# Matching a wanted maximum zone-centre phonon frequency without LO shift within crystals of space group P6/mmm

Which of 11 crystals of space group P6/mmm has a maximum zone-centre phonon frequency without LO shift of 235.70 cm⁻¹, within 30.00 cm⁻¹? To find out, I calculated the maximum zone-centre phonon frequency without LO shift with PBEsol in the unnamed plane-wave code for one candidate after another.

From earlier calculations I already have the mean nearest-neighbour distance of every candidate. They are listed here:

```
candidate,mean nearest-neighbour distance (Å)
GaIr3Ge2,2.549
TiGa2,2.600
GaRh3Ge2,2.523
SrGa2Ir3,2.643
ThCd2,3.048
GaCo3Ge2,2.390
KAl4IO6,1.999
Ta4Cu3,2.553
TaCu2,2.488
Al2Mo,2.580
ThNi2H2,1.888
```

I chose candidates using a trend from earlier results for crystals of space group P6/mmm. Within this group, a larger mean nearest-neighbour distance is mostly accompanied by a lower maximum zone-centre phonon frequency without LO shift.

1. The first candidate was ThCd2. Its maximum zone-centre phonon frequency without LO shift came out as 148.23 cm⁻¹.
2. To bring the value up, I turned to a crystal with a smaller mean nearest-neighbour distance. That was TiGa2, at 2.600 Å, which gave 236.61 cm⁻¹.

That matches the target of 235.70 cm⁻¹ within the tolerance, which makes this crystal the one sought. The search took two runs.